**Tuning the in-plane stress of Sc6InN7 (R-3m) by biaxial strain in the (0001) plane**

Sc6InN7 (R-3m): vary biaxial strain in the (0001) plane until the in-plane stress is -7.641 GPa (tolerance 1.000 GPa). Calculated with PBEsol using VASP 6.6.1. Runs are available only at -3, -1.5, +1.5 and +3 %.

At +1.5 %: 6.812 GPa. Value so far is too high. Since more stretching needs more tensile stress, the next setting is -3 %, which gives -16.038 GPa. A line through the last two results gives about -1.3 %. Nearest setting is -1.5 %, result -7.617 GPa. This is within the tolerance around the target of -7.641 GPa, so the search ends here after three runs.